# Exercise: tuning the volume per atom of YScV2O8 (I-4) through the biaxial strain in the (001) plane

The task is to find the biaxial strain in the (001) plane that brings the volume per atom of YScV2O8 (I-4) to 11.292 Å³, within 0.020 Å³. Each run is a calculation with r2SCAN in the unnamed plane-wave code. Runs are possible only at the settings -1.5, -0.75, 0, +0.75 and +1.5 %.

The first run is at 0 %. It gives 11.103 Å³. We have a value that is too low. It is known that stretching a crystal usually gives it more volume. That points the search toward +1.5 %. With +1.5 % we obtain 11.282 Å³. This lies within the tolerance, so we are done.